GaInSeS (P3m1): search over biaxial strain in the (0001) plane for a target mean nearest-neighbour distance

Goal: a mean nearest-neighbour distance of 2.541 Å (within 0.002 Å) for GaInSeS (P3m1), to be reached by adjusting the biaxial strain in the (0001) plane. All runs used PBE+D3(BJ) in the unnamed plane-wave code. We could run the calculations at 0, +1.2, +2.4 and +3.6 %, and at no other settings.

Run 1 was made at 0 % and gave 2.508 Å.

Result too low. Because stretching a crystal usually moves its atoms apart, the search moved to +2.4 %, which returned 2.531 Å.

A straight line through the last two runs reached the target at about +3.4 %. The nearest available setting was +3.6 %, which gave 2.542 Å.

That met the target within the tolerance. The search was closed after three runs.